**Screening tin-doped crystals for a target substitution energy**

I search 14 tin-doped crystals for a substitution energy of 4.8 eV, within 0.2 eV, calculating each candidate in turn with PBEsol in VASP.

The distance to the site's neighbours of each candidate is known from earlier calculations and is listed below.

| candidate | crystal structure | defect | mean distance to neighbours (Å) |
|---|---|---|---|
| AlGaCu2O4 | P-3m1 | Sn-doped, cell of 32 atoms | 2.0809 |
| Ti2SbP | P6_3/mmc | Sn-doped, cell of 32 atoms | 2.8242 |
| Hf3InN4 | Pm-3m | Sn-doped, cell of 32 atoms | 2.3250 |
| BaMg2Tl | Heusler | Sn-doped, cell of 32 atoms | 3.3300 |
| ScN | rock salt | Sn-doped, cell of 32 atoms | 2.2401 |
| Y2ScInN4 | I-4m2 | Sn-doped, cell of 32 atoms | 2.3209 |
| AlBiO3 | R3c | Sn-doped, cell of 40 atoms | 2.3109 |
| Al2GaSb3 | P3m1 | Sn-doped, cell of 24 atoms | 2.6357 |
| GaInCu2O4 | P-3m1 | Sn-doped, cell of 32 atoms | 2.1551 |
| Hf2Ti6CN7 | I4/mmm | Sn-doped, cell of 32 atoms | 2.1923 |
| Al4GaInAs6 | C222 | Sn-doped, cell of 24 atoms | 2.6250 |
| KNa3Al2In2 | P-4m2 | Sn-doped, cell of 32 atoms | 3.2316 |
| TiH2 | fluorite | Sn-doped, cell of 48 atoms | 2.5445 |
| Al3SbAs2 | P3m1 | Sn-doped, cell of 24 atoms | 2.6154 |

Earlier results for tin-doped crystals show that those with a larger distance to the site's neighbours mostly have a smaller value of substitution energy. I use this to choose the next candidate. My first run is for Sn-doped Hf2Ti6CN7, and the result is 6.5 eV. The result is above the target. Next is Sn-doped TiH2, with a larger distance to the site's neighbours of 2.5445 Å, which gives 4.7 eV. That matches the target of 4.8 eV within the tolerance, and I stop after two runs.